The aim was to find the pressure at which the lattice parameter c of GaCuO2 (R-3m) reached 17.165 Å, within 0.007 Å. This was determined by calculations with vdW-DF-cx in SIESTA 5.4.2. The calculations were restricted to 0, 2.5, 5 and 10 GPa, and no other settings were available.

The initial setting was 0 GPa, for which 17.299 Å was obtained. The current value was too high, and because pressure usually shortens the lattice parameters, the search turned to the side this implied. At 5 GPa the result was 17.234 Å. The last two results, joined by a straight line, pointed to roughly 10.3 GPa. Since 10 GPa was the nearest available setting, the run was made there, giving 17.164 Å. As this was within the tolerance, the search stopped at that point.